At which biaxial strain in the (010) plane does the volume per atom of La5YO9 (Cm) reach 15.319 Å³, within 0.030 Å³? Calculations with PBEsol in VASP are used to find it. Only the settings -3.6, -2.4, -1.2 and 0 % are available for runs.

At -3.6 %, the result is 14.968 Å³. The search moves to -2.4 %, because the value is too low and stretching a crystal usually gives it more volume. At -2.4 % the result is 15.149 Å³. A linear estimate from the last two runs puts the target near -1.3 %. The next run is at -1.2 %, the closest setting available, and gives 15.333 Å³. That meets the target of 15.319 Å³. Search complete.